For Be2SeS (I-42d), the strain along [100] under uniaxial stress giving a volume per atom of 15.054 Å³, within 0.007 Å³, was sought. The runs used PET-OMAD-S+D3(BJ) in UPET. Runs were available for -0.8, 0, +0.8 and +1.6 %, and only for these.

A first run was made at +1.6 %. It gave 15.104 Å³. The result up to this point was too high, and stretching a crystal usually gives it more volume. The search accordingly moved to +0.8 %, where the value was 15.053 Å³. This lay close enough to 15.054 Å³, and the search was ended after two runs.